Finding the share of Se replaced by S that gives SnTeSe (single layer) a chosen lattice parameter a

At what share of Se replaced by S does the lattice parameter a of SnTeSe (single layer) reach 3.8565 Å, to within 0.0040 Å? We answer this with calculations using PBE+D3(BJ) in CP2K. The choice is restricted to 0, 25, 50, 75 and 100 %, since these are the only settings at which a run can be made.

At 75 %, the starting point, the result is 3.8685 Å. We are above the target, and one run cannot show the way. A second run, at 50 %, gives 3.8844 Å. Drawing a straight line through the last two results, we expect the target at roughly 94 %. We run at 100 %, the closest available setting, and obtain 3.8539 Å. The search is finished, since this value is close enough to 3.8565 Å. It took three runs.

The following table summarizes each run described so far, keeping the order in which they were made.

```
share replaced (%)	a (Å)
75	3.8685
50	3.8844
100	3.8539
```